Which of 9 crystals that contain lutetium has a band gap of 2.174 eV, to within 0.100 eV? We calculate the band gap with r2SCAN in VASP, one candidate at a time. Below is the formation energy of each candidate, taken from earlier calculations.

| candidate | structure | formation energy (eV/atom) |
|---|---|---|
| LuS | zinc blende | -1.75 |
| LuGaO3 | cubic perovskite | -2.63 |
| Lu2ScInN4 | I-4m2 | -1.55 |
| Lu3GaO6 | R3 | -3.36 |
| LaLuAl2O6 | P2_1/c | -3.41 |
| LuScO3 | P2_1/m | -3.88 |
| LaLuSe3 | Pnma | -2.24 |
| LuYGe2O7 | C2 | -2.86 |
| LuAlO3 | P6_3/mmc | -3.58 |

Earlier results for crystals that contain lutetium show that those with a higher formation energy mostly have a smaller band gap. We use this to guide the choice.

We begin with LuS, for which the calculation gives 0.000 eV.

The result is below the target. We therefore try LuYGe2O7, with a lower formation energy of -2.86 eV/atom, and obtain 4.490 eV.

By a straight-line estimate, we want a formation energy of about -2.29 eV/atom. The remaining candidate closest to this is LaLuSe3, at -2.24 eV/atom, and it gives 2.240 eV.

The search is finished, since this crystal comes close enough to 2.174 eV. It took three runs.